The task is to find, among 10 crystals of three elements, a crystal whose effective electron mass is 0.470 mₑ within 0.020 mₑ. Each candidate is calculated in turn with r2SCAN, using VASP 6.6.1. The table below gives the band gap of each candidate, taken from earlier calculations.

```
candidate	band gap (eV)
Al3B5N8 (Cm)	3.837
Rb3NaH4 (Pmmm)	2.828
Y3In4N7 (C2/m)	1.620
Be4Te3Se (P-4m2)	2.303
WGeO5 (Pm)	1.299
Zn3CdO4 (Cm)	0.751
SrMgO2 (Cmcm)	4.378
LuYO3 (C2/m)	4.737
K2CdCl4 (I4/mmm)	3.932
Ca2MgO3 (P-3m1)	4.561
```

Earlier results for crystals of three elements show that those with a larger band gap mostly have a larger effective electron mass. We use this to guide the choice. Take SrMgO2 first. Its calculated effective electron mass is 0.374 mₑ. Too low, so a larger band gap is wanted. We take LuYO3 (4.737 eV), which yields 0.817 mₑ. A straight line through the last two results puts the target at a band gap of about 4.456 eV. Of the candidates left, Ca2MgO3 (4.561 eV) comes nearest, and it gives 0.686 mₑ. After three runs, the position is as follows. The search rule and the values already obtained place the wanted band gap between 4.378 eV and 4.561 eV, yet no remaining candidate lies within those limits. The nearest we came was SrMgO2, with 0.374 mₑ.